The question is at which number of layers the electron affinity of MoSeS (Pnma) reaches 4.27 eV, within 0.01 eV. Calculations with rVV10 in the unnamed plane-wave code answer it. Runs are available only at 1, 2, 3 and 4 layers.

At 3 layers, the first run gives 4.31 eV.

This is above the target. A second run, at 1 layer, is needed to find the direction. It gives 4.21 eV.

Between 1 layer and 3 layers, the value passes the target. So 2 layers is tried next. It gives 4.27 eV.

That is within the tolerance, so no further run is needed.